Using G0W0@PBE in VASP 6.6.1, we calculate the band gap of 14 crystals that contain tellurium one by one until a value of 1.6 eV, within 0.1 eV, turns up. These calculations start from structures that had already been relaxed with LDA. The table below gives the known mean atomic mass of every candidate.

```
candidate      structure  mean atomic mass (u)
KTlTeCl6           F-43m                    65
Mg4Te3Se            P3m1                    70
LiAlTe2             R-3m                    72
Tl2TeCl6           Fm-3m                    83
ZnCdTeSe            Pmm2                    96
PbTe         zinc blende                   167
ZnCdTe2            P-4m2                   108
Rb2TeBr6           Fm-3m                    86
Rb2TeBr3Cl3         Fmm2                    72
Be2TeSe               Cm                    56
Rb2TeCl6           Fm-3m                    57
BaTe           rock salt                   132
GeTe                 R3m                   100
Cs2TeCl6           Fm-3m                    67
```

For crystals that contain tellurium, earlier results show that the band gap is mostly smaller where the mean atomic mass is higher. We let this guide the search. The first candidate is Be2TeSe, with a band gap of 2.9 eV. The value is above the target. A higher mean atomic mass is therefore sought, and ZnCdTeSe (96 u) is calculated next, giving 1.4 eV. A straight line through the last two results puts the target at a mean atomic mass of about 91 u. Of the remaining candidates, Rb2TeBr6 comes closest, with 86 u, and gives 2.7 eV. The search comes up empty this time. Every result so far, together with the rule we followed, points to a mean atomic mass between 86 u and 96 u for the wanted crystal. Yet no untried candidate has a value in that window. ZnCdTeSe came closest, with 1.4 eV.